### Finding the strain along [010] under uniaxial stress that gives GaInAg2Te4 (Fmm2) a chosen volume per atom

This section asks what strain along [010] under uniaxial stress brings the volume per atom of GaInAg2Te4 (Fmm2) to 30.768 Å³. A tolerance of 0.010 Å³ applies, and the calculations use LDA in VASP. Runs can be carried out at 0, +1.2, +2.4 and +3.6 %, and at no other setting.

A first run at 0 % gives 30.494 Å³.

Because stretching a crystal usually gives it more volume, the search can respond to a value that is too low in a definite way. It continues with +1.2 %. That run gives 30.595 Å³.

A linear estimate based on the two most recent runs gives about +3.3 %. The nearest setting available is +3.6 %, and the result there is 30.763 Å³.

This meets the target of 30.768 Å³ within the tolerance. Three runs were needed in total.